Among 9 crystals of the Cu3Au type, I looked for one with a linear thermal expansion coefficient at 300 K of 17.4 ×10⁻⁶/K (within 0.4 ×10⁻⁶/K), calculating the candidates one after another with PBEsol in VASP. The candidates and their shear moduli, as obtained in earlier calculations, are as follows:

\begin{tabular}{lr}
\hline
candidate & shear modulus (GPa) \\
\hline
Pd3Ir & 97.2 \\
LiGa3 & 23.3 \\
Pt3Pb & 51.7 \\
Pt3Rh & 97.6 \\
YIn3 & 30.4 \\
Pd3Pb & 55.5 \\
Ni3Pb & 72.3 \\
Rh3Ir & 192.4 \\
PdRh3 & 129.0 \\
\hline
\end{tabular}

Earlier results for crystals of the Cu3Au type show that those with a higher shear modulus mostly have a smaller linear thermal expansion coefficient at 300 K, which helps guide the choice of the next candidate.

Starting with LiGa3, the calculation gives 29.1 ×10⁻⁶/K. Being too high, this calls for a candidate with a shear modulus that is higher. PdRh3, at 129.0 GPa, gives 8.5 ×10⁻⁶/K. Following a linear estimate based on the last two results, a shear modulus near 83.3 GPa should hit the target. Among the candidates left, Ni3Pb (72.3 GPa) is nearest and gives 13.8 ×10⁻⁶/K. A straight line through the last two results puts the target at a shear modulus of about 33.8 GPa. Of the remaining candidates, YIn3 comes closest at 30.4 GPa, and it gives 17.4 ×10⁻⁶/K. Since this meets the target value 17.4 ×10⁻⁶/K, the search is finished.